We searched 11 crystals that contain aluminium for one with an effective electron mass of 0.42 mₑ, within 0.03 mₑ, computing the effective electron mass of each candidate in turn with r2SCAN in VASP. For each candidate the minimum direct gap is already known from earlier calculations:

```
candidate    structure  minimum direct gap (eV)
Al2GaSbAs2       I-4m2                      1.4
AlIn2N3           P3m1                      0.7
AlInO3          I4/mcm                      1.3
YAlO3               Cm                      2.8
MgZnAl4O8           Cm                      4.1
Sc3AlN4          P-43m                      2.9
La2ScAl3O9       P-3m1                      2.6
Sc4Al3N7          C2/m                      1.7
AlIn3N4             Pm                      0.7
YScAl2N4            Cm                      2.2
MgAlInTe2S2         C2                      2.0
```

In earlier results for crystals that contain aluminium, the effective electron mass was mostly larger where the minimum direct gap was larger. The search uses this as a guide.

1. Starting with Al2GaSbAs2, we obtain 0.20 mₑ.
2. Too low, so a larger minimum direct gap was needed next. YScAl2N4, with a minimum direct gap of 2.2 eV, yields 0.40 mₑ.

The target, 0.42 mₑ, is thus matched within the tolerance, and the search ends with this crystal after two runs.